Search among 13 crystals that contain germanium for a band gap of 3.55 eV, tolerance 0.20 eV. Method: PBE0 in VASP, one candidate per run. Structures were not relaxed in these runs. They had been relaxed earlier with PBE.

The table lists the known mean atomic mass of each candidate.

```
candidate      structure  mean atomic mass (u)
SiGe2Sn            P-4m2                    73
SiGe            wurtzite                    50
SiGe5N8              I-4                    36
Mg2Ge3O8          P6_3mc                    30
Ge4SeS3              R3m                    58
Li2TaNbGe2O10     P2_1/m                    37
Si4GePbN8            I-4                    36
LiTaGeO5            Pnma                    43
LiNbGeO5            Pnma                    32
GeSn2Te3           P-3m1                   115
HfSi2GeO8            P-1                    36
GeC             wurtzite                    42
Ge3N4              I-43d                    39
```

Guide for the choice: among crystals that contain germanium, a higher mean atomic mass has mostly come with a smaller band gap in earlier results. The first run is on Mg2Ge3O8. It gives 5.10 eV. The result is above target. We move to a higher mean atomic mass and pick SiGe (50 u). Result: 1.67 eV. The last two results, on a straight line, point to a mean atomic mass of about 39 u. Ge3N4 (39 u) is nearest and gives 3.68 eV. This is the crystal in question, and the search is done.